**Which of the films with (001) faces that contain selenium has the wanted work function**

Which of 10 films with (001) faces that contain selenium has a work function of 5.2 eV, within 0.1 eV? The work function is calculated with PBEsol in the unnamed code, one candidate at a time. For each candidate the mean nearest-neighbour distance is already known from earlier calculations:

```
candidate        crystal structure                     film  mean nearest-neighbour distance (Å)
CsSeO4(001)               I4_1/amd                    7.3 Å                               1.8869
Co3TeSe3(001)                    –  11 Å, Te at the surface                               2.3034
BaFe2Se3(001)                 Pnma                    8.9 Å                               2.4523
NbPSe(001)                    Immm                    6.2 Å                               2.4861
Co3Se4(001)                   C2/m                    5.3 Å                               2.1808
Zn2Sn2SeO5(001)                  –  12 Å, Se at the surface                               2.0288
ThBiSe(001)                 P4/nmm                    8.7 Å                               3.1131
Mn3Te2Se4(001)                   –   9 Å, Te at the surface                               2.4554
Te11Se(001)                     C2                   17.7 Å                               2.8706
HfVSe4(001)                 P2_1/c                   11.9 Å                               2.4282
```

For films with (001) faces that contain selenium, earlier results show that mean nearest-neighbour distance and work function mostly move in opposite directions: a larger mean nearest-neighbour distance usually means a smaller work function. The choice follows from this. We begin with NbPSe(001). Its work function comes out as 4.9 eV. To bring the value up, we pick a crystal whose mean nearest-neighbour distance is smaller: HfVSe4(001), at 2.4282 Å. The result is 5.1 eV. So HfVSe4(001) is the crystal we were looking for. Its value of 5.1 eV meets the target after two runs.